For Ba3SrBi2 (Immm), I look for the biaxial strain in the (010) plane that brings the strain normal to the plane to 1.03 %, with a tolerance of 0.10 %. Each run is a PBE calculation in VASP. I can only run the calculation at the following settings: -1.5, -0.75, +0.75 and +1.5 %.

I begin at +0.75 %, which gives -0.47 %. My result is too low at this point. Since a crystal that is stretched in a plane usually gets thinner across it, the next setting should be -1.5 %. It gives 0.99 %. With this I have reached 1.03 % within the tolerance, after two runs in all.